It is to be determined at which pressure the lattice parameter c of Ge11Sn5 (P3m1) reaches 27.24 Å, within 0.02 Å. This is answered by calculations with r2SCAN in VASP. No setting other than 0, 1, 2 and 3 GPa can be used in a run.

A first calculation at 0 GPa yields 27.65 Å. Because pressure usually shortens the lattice parameters and the current value is too high, 2 GPa is chosen for the next run. It yields 27.37 Å.

From a linear estimate based on the last two results, the target is expected near 2.9 GPa. The closest setting that can be used is 3 GPa, where 27.24 Å is obtained. This is within the tolerance around the target of 27.24 Å, and the search is ended after three runs.